We look for a crystal with a Young's modulus of 19 GPa, give or take 1 GPa, among 9 crystals that contain potassium. The Young's modulus is computed for one candidate after another, with PBEsol in VASP.

We already have the mean nearest-neighbour distance for all candidates from earlier calculations. Here they are:

\begin{tabular}{lrr}
\hline
candidate & structure & mean nearest-neighbour distance (Å) \\
\hline
K4Br3F & Pm-3m & 3.19 \\
K2ICl & P4/mmm & 3.35 \\
K2PdO2 & Immm & 2.26 \\
KClO3 & R3m & 1.77 \\
KNa7Se4 & P-43m & 2.95 \\
CsKMgTe2 & P-4m2 & 3.18 \\
K4SeS & R-3m & 3.20 \\
KYSO & P2/m & 2.54 \\
K4Ag2BiAs & Amm2 & 3.01 \\
\hline
\end{tabular}

Among crystals that contain potassium, a larger mean nearest-neighbour distance has mostly gone with a lower Young's modulus in earlier results. We use that to guide the choice. Our first calculation is for K4Ag2BiAs and gives 25 GPa. The result is too high, so the next mean nearest-neighbour distance should be larger. CsKMgTe2 has 3.18 Å. It gives 18 GPa. That fits the target of 19 GPa, so this crystal is the answer.